The task is to bring the mean nearest-neighbour distance of HfNb2MoN4 (P2/m) to 2.224 Å, within 0.001 Å, by changing the biaxial strain in the (001) plane. Each run is a MACE-MPA-0 calculation in MACE. The choice is limited to 0, +1, +2 and +3 %. A run at a setting in between is not possible.

The first run, at 0 %, gives 2.217 Å.

So far the result is too low. Because stretching a crystal usually moves its atoms apart, the next setting is +1 %. It gives 2.224 Å. This is close enough to 2.224 Å. The search ends after two runs.